Selecting from films that contain phosphorus by minimum direct gap

Among 12 films that contain phosphorus, we look for one whose minimum direct gap is 0.945 eV, allowing 0.060 eV. Each candidate's minimum direct gap is calculated in turn using PBE in the unnamed code.

From earlier calculations, the mean nearest-neighbour distance of each candidate is already known, and the values are listed below.

| candidate | crystal structure | film | mean nearest-neighbour distance (Å) |
|---|---|---|---|
| In2AsP(110) | I-42d | 17.2 Å | 2.594 |
| AuPS4(100) | I-4 | 9.8 Å | 2.118 |
| Ga5AsP4(11-20) | R3m | 3.9 Å | 2.323 |
| AlTlAsP(010) | Pm | 14.6 Å | 2.465 |
| Ga5As2P3(11-20) | R3m | 7.9 Å | 2.382 |
| LiZnP(110) | half-Heusler | 10.2 Å | 2.441 |
| Ga3Sb2P(010) | Imm2 | 19.0 Å | 2.490 |
| InB3Sb2P2(11-20) | R3m | 3.7 Å | 2.080 |
| In4As2PN(010) | Cm | 4.1 Å | 2.336 |
| Ga6Sb2AsP3(100) | C2 | 6.1 Å | 2.433 |
| Ga3As2P(100) | Imm2 | 4.0 Å | 2.363 |
| Al4GaP5(100) | Imm2 | 3.9 Å | 2.301 |

Since earlier results for films that contain phosphorus show that a larger mean nearest-neighbour distance mostly comes with a smaller minimum direct gap, we choose the next candidate with this in mind.

1. We start with InB3Sb2P2(11-20) and obtain a minimum direct gap of 1.234 eV.
2. That is too high, so the next candidate should have a larger mean nearest-neighbour distance: AuPS4(100), with 2.118 Å, which gives 0.929 eV.

We have therefore found the crystal in question and can stop here.